The search covers 11 films that contain indium and seeks a work function of 3.816 eV, within 0.070 eV, using PBE in VASP for one candidate after another.

For each candidate, the mean nearest-neighbour distance is already known from earlier calculations:

```
candidate       crystal structure                     film  mean nearest-neighbour distance (Å)
NaIn(110)               CsCl type                    8.0 Å                               3.2229
InPb(11-20)                  R-3m                   10.5 Å                               3.3256
InCuO2(10-10)                R-3m                    4.8 Å                               1.8869
In3Ge2Te5(110)                  –  11 Å, Ge at the surface                               2.9620
AlInCu(110)          half-Heusler                    6.5 Å                               2.6297
InNiCu(11-20)                P3m1                    4.2 Å                               2.5744
In6Sb5P(10-10)              P-3m1                    7.3 Å                               2.8770
ZrInCN(110)                P4/mmm                    4.6 Å                               2.1666
Al2InN3(10-10)              P-3m1                    7.9 Å                               1.9419
ZrInCuBi(100)              P4/nmm                    6.3 Å                               2.8708
InAgO2(10-10)                R-3m                    3.9 Å                               2.0489
```

Among films that contain indium, a larger mean nearest-neighbour distance mostly goes with a smaller work function, according to earlier results. The search uses this to choose candidates. The first result, for InAgO2(10-10), is 5.674 eV. Too high. A candidate with a larger mean nearest-neighbour distance follows, namely InPb(11-20) at 3.3256 Å, and yields 3.801 eV. The result for InPb(11-20), 3.801 eV, matches the target of 3.816 eV, and the search stops after two runs.